Calculations in VASP 6.6.1 with r2SCAN give the density of states near the Fermi level of one candidate at a time. The search covers 13 crystals that contain antimony. The target is 0.514 states/eV per atom, within 0.020 states/eV per atom. The mean nearest-neighbour distance of every candidate is known from earlier calculations. Here they are.

| candidate | mean nearest-neighbour distance (Å) |
|---|---|
| InPd2Sb (Pmn2_1) | 2.6771 |
| Bi2SbTe3 (P-3m1) | 3.1984 |
| In5Sb4N (R3m) | 2.6357 |
| BaNa6Sb (R-3m) | 3.3410 |
| Cu2HgSbS4 (I-42m) | 2.3666 |
| Pd7Sb (Fm-3m) | 2.8026 |
| CaSn2Sb2 (P-3m1) | 3.0819 |
| Bi2SbSe3 (P-3m1) | 3.0255 |
| TiSb2 (I4/mcm) | 2.8848 |
| AuSb2 (fluorite) | 2.9593 |
| In5Sb4As (R3m) | 2.7781 |
| Nb6BiSb (Pm-3) | 2.7103 |
| GaInSbP (P3m1) | 2.5649 |

The choice is guided by earlier results. In crystals that contain antimony, a larger mean nearest-neighbour distance mostly comes with a higher density of states near the Fermi level. The search begins with Bi2SbTe3. It gives 0.607 states/eV per atom. That is too high. So a crystal with a smaller mean nearest-neighbour distance comes next: CaSn2Sb2, whose mean nearest-neighbour distance is 3.0819 Å. It gives 0.511 states/eV per atom. That is close enough to 0.514 states/eV per atom. The search ends after two runs.